### Search for the pressure that gives ThAu2 (P6/mmm) the wanted volume per atom

Calculations with r2SCAN+SOC (unnamed code) were used to establish which pressure brings the volume per atom of ThAu2 (P6/mmm) to 22.33 Å³, with a tolerance of 0.05 Å³. Runs are restricted to 0, 1.5, 3, 4.5 and 6 GPa.

A value of 22.64 Å³ is obtained in the first run, at 0 GPa. It is known that pressure lowers the volume per atom. With the current value too high, 3 GPa is chosen next and yields 22.08 Å³. A straight line through the last two runs reaches the target at about 1.7 GPa. The nearest available setting is 1.5 GPa, which gives 22.35 Å³. That is close enough to 22.33 Å³, and the search concludes after three runs.